## Choosing the biaxial strain in the (001) plane that gives Pb5Te3Se2 (C2/m) a target strain normal to the plane

For Pb5Te3Se2 (C2/m), we look for the biaxial strain in the (001) plane at which the strain normal to the plane comes to 0.3 %, allowing a deviation of 0.1 %. Each run uses PBEsol in VASP. Calculations are available only at the following settings: -1, -0.5, +0.5 and +1 %.

At +0.5 %, the first result is -0.3 %. Physics tells us that a crystal that is stretched in a plane usually gets thinner across it. With the current value too low, the search moves to -1 %, which gives 0.6 %.

Next, a straight line through the two latest points suggests about -0.50 %. The nearest available choice, -0.5 %, yields 0.3 %. That value lies close enough to the target of 0.3 %, and the search stops after three runs.